# Choosing the share of Se replaced by Te for a wanted formation energy of ReMo3Se3S5 (Pm)

Aim: find the share of Se replaced by Te at which ReMo3Se3S5 (Pm) has a formation energy of -0.6240 eV/atom, within 0.0100 eV/atom, using rev-vdW-DF2 in VASP 6.6.1. Runs are possible only at 0, 33.3, 66.7 and 100 %.

A first run at 33.3 % yields -0.6729 eV/atom. That is too low, and one run does not show which way to go, so a second run follows at 100 %: -0.5435 eV/atom. From the last two runs, a straight line points to about 59 %. Running at the nearest setting, 66.7 %, gives -0.6208 eV/atom. The target, -0.6240 eV/atom, is reached within tolerance, so the search ends here after three runs.